The question here is at which pressure the mean nearest-neighbour distance of ZrH2 (I4/mmm) reaches 2.0179 Å, within 0.0020 Å. We answer it with PBEsol calculations in Quantum ESPRESSO. The choice is limited to 0, 4, 8 and 12 GPa. Runs at other settings are not possible.

A first run at 0 GPa yields 2.0645 Å.

The result so far is too high, and pressure usually brings the atoms closer together. On that basis the search continues with 4 GPa, which returns 2.0469 Å.

The last two points, joined by a straight line, suggest about 10.6 GPa. We take the nearest available setting, 12 GPa, which gives 2.0166 Å.

This meets the target of 2.0179 Å within the tolerance, so no further runs are needed.